The minimum direct gap of Al3P2N (P3m1) as a function of biaxial strain in the (0001) plane

At which biaxial strain in the (0001) plane does the minimum direct gap of Al3P2N (P3m1) come to 1.182 eV, within 0.020 eV? We answer this with B3LYP calculations in Quantum ESPRESSO 7.5. The geometries entering these calculations had been relaxed with PBE. Calculations are available only at -3, -1.5, 0, +1.5 and +3 %.

We begin at 0 %, which gives 1.461 eV.

The result lies above the target. To establish the direction, a second run at −1.5 % is needed, and it gives 1.337 eV.

A straight line through the two most recent points meets the target near −3.4 %. The run at −3 %, the nearest possible setting, yields 1.194 eV.

This value falls within the tolerance, and no further runs are needed.